Using the unnamed code and PBE, we look for the thickness of a film with (11-20) faces at which the calculated minimum direct gap of ZnCd3Te2Se2 (P3m1) equals 1.520 eV, allowing a deviation of 0.050 eV. For this task, the runs have been set up at 4.4, 6.7, 8.9 and 11.1 Å and at no other settings.

A first run at 4.4 Å gives a value of 2.263 eV. Since the first run already sat at an end of the range and came out too high, the search can only move the other way. 6.7 Å gives 1.728 eV. That moved us towards the target without reaching it, so the next run is further on, at 8.9 Å. It gives 1.513 eV. The result is within the accepted tolerance, so we can stop.

The table below lists every run described above, in the order in which it was carried out.

| thickness (Å) | minimum direct gap (eV) |
|---|---|
| 4.4 | 2.263 |
| 6.7 | 1.728 |
| 8.9 | 1.513 |